For GaInP2 (P-4m2), I'm looking for the biaxial strain in the (001) plane that gives a volume per atom of 23.73 Å³ ± 0.03 Å³, using PET-OMat-S in UPET. The settings we could run are 0, +0.8, +1.6 and +2.4 %. Nothing in between was computed.

At +1.6 % the result is 23.94 Å³. Stretching a crystal usually gives it more volume. Given that the value is too high, 0 % is the sensible next setting, and it gives 23.56 Å³. A straight line through the last two runs reaches the target at about +0.72 %. The nearest available setting is +0.8 %, which gives 23.75 Å³. Good enough. The search ends here, after three runs in total.